# Searching films with (11-20) faces for a chosen ionisation energy

The target is an ionisation energy of 4.93 eV, within 0.20 eV, and the candidates are 10 films with (11-20) faces. Calculations with HSE06@PBE in GPAW are run for one of them at a time. The crystal structures were relaxed beforehand with r2SCAN. From earlier calculations we already know the band gap of every candidate. They are collected here.

```
candidate          crystal structure   film  band gap (eV)
CsGeCl3(11-20)                   R3m  3.9 Å          4.347
Na2PdC2(11-20)                 P-3m1  8.9 Å          1.642
Zn2CdSeS2(11-20)                P3m1  5.9 Å          2.977
Ca2BrN(11-20)                   R-3m  3.7 Å          1.967
K2PtC2(11-20)                  P-3m1  5.2 Å          1.413
SrBi2O6(11-20)                 P-31m  5.6 Å          2.468
BaS(11-20)                 NiAs type  6.6 Å          2.551
AlGa2AsP2(11-20)                P3m1  7.9 Å          1.905
RbAsF6(11-20)                    R-3  7.6 Å          8.231
Mg3HgSe2S2(11-20)               P3m1  4.1 Å          3.508
```

In earlier results for films with (11-20) faces, the band gap and the ionisation energy mostly rise together: a larger band gap tends to come with a higher ionisation energy. This informs which candidate we take.

We start with SrBi2O6(11-20), which gives 8.42 eV. We are above the target, so we move to a smaller band gap and take K2PtC2(11-20) (1.413 eV). The result is 2.03 eV. From a linear estimate based on the last two results, the target lies at a band gap of about 1.892 eV. The nearest remaining candidate, AlGa2AsP2(11-20) with 1.905 eV, gives 5.78 eV. If we draw a straight line through the last two results, the target falls at a band gap of roughly 1.793 eV. The closest candidate left is Na2PdC2(11-20), at 1.642 eV, which yields 4.63 eV. After four runs, the search ends without a match. Going by the results so far and the rule we used to guide the search, the crystal we want should have a band gap between 1.642 eV and 1.905 eV. None of the untried candidates lies in that interval. The closest result was that of Na2PdC2(11-20), at 4.63 eV.